# Finding the share of Ti replaced by Ni that gives Ti (fcc) a chosen volume per atom

We want to find the share of Ti replaced by Ni at which Ti (fcc) has a volume per atom of 10.8 Å³, with a tolerance of 0.3 Å³. To do this, we run PET-OMat-S calculations in UPET at several settings. Keep in mind that the search is limited to the settings 0, 25, 50, 75 and 100 %, because runs can only be carried out at these.

To start, we try 0 %, which gives 17.2 Å³. We started at the edge of the range of settings. That result was too high, which left only the settings on one side as candidates. Of these, 25 % came next, with a result of 15.4 Å³.

Drawing a straight line through the last two results, we expect the target near 89 %. We take the closest setting we can, 100 %, and get 10.8 Å³. The value is within the tolerance, which completes the search after three runs.

For reference, all of these runs are collected in the following table, in the order they were carried out.

| share replaced (%) | volume per atom (Å³) |
|---|---|
| 0 | 17.2 |
| 25 | 15.4 |
| 100 | 10.8 |